## Looking through crystals that contain boron for the right formation energy

Which of these 12 crystals that contain boron has a formation energy of -0.92 eV/atom, within 0.05 eV/atom? I calculated the formation energy one candidate at a time with PBE in VASP 6.6.1. Here is the mean nearest-neighbour distance for each candidate, taken from earlier calculations.

| candidate | structure | mean nearest-neighbour distance (Å) |
|---|---|---|
| Al4InBN6 | P3m1 | 1.8390 |
| Ba2CdB6O12 | R-3 | 1.5450 |
| CrMoB4 | P6/mmm | 1.9463 |
| InB7As3P5 | Cm | 2.0183 |
| ZrAg3B2 | P6/mmm | 2.4479 |
| Nb3B2 | P4/mbm | 2.2311 |
| InB3Sb4 | Pmm2 | 2.3745 |
| VB2 | P6/mmm | 1.9197 |
| GaBP2 | I2_12_12_1 | 2.1019 |
| ScNbIr6B | F-43m | 2.2508 |
| YScB2N4 | Cm | 1.6678 |
| CrFeBSb | Pmn2_1 | 2.1926 |

The choice leans on earlier results for crystals that contain boron, where a larger mean nearest-neighbour distance has mostly meant a higher formation energy.

1. First candidate: InB3Sb4. Its formation energy comes out at 0.43 eV/atom.
2. That's too high, so next is a crystal with a smaller mean nearest-neighbour distance: VB2, at 1.9197 Å. It gives -0.74 eV/atom.
3. A straight line through the last two results puts the target at a mean nearest-neighbour distance of about 1.8497 Å. Among the remaining candidates, Al4InBN6 comes nearest, at 1.8390 Å. It gives -0.86 eV/atom.
4. Too high. Going to a smaller mean nearest-neighbour distance, I picked YScB2N4 (1.6678 Å), which gives -0.90 eV/atom.

This result fits, so this crystal is the answer and the search ends.